Using optB88-vdW in CP2K, we calculate the maximum zone-centre phonon frequency without LO shift of AlWS4 (Cmmm) at several values of the shear strain between [100] and [001] until it reaches 457.1 cm⁻¹, within 1.0 cm⁻¹. Calculations are available only at 0, +1.8, +3.6 and +5.4 %, so the answer has to be chosen from among these settings.

We begin at +3.6 % and obtain 439.2 cm⁻¹. The value is below the target, but one run alone does not show the direction, so we try +1.8 % next and obtain 431.5 cm⁻¹. The value moved away from the target. A run on the other side, at +5.4 %, gives 457.2 cm⁻¹. This is within the tolerance, so the search ends here after three runs. Interpolating between the runs, we estimate that a value of exactly 457.1 cm⁻¹ would lie at about +5.39 %.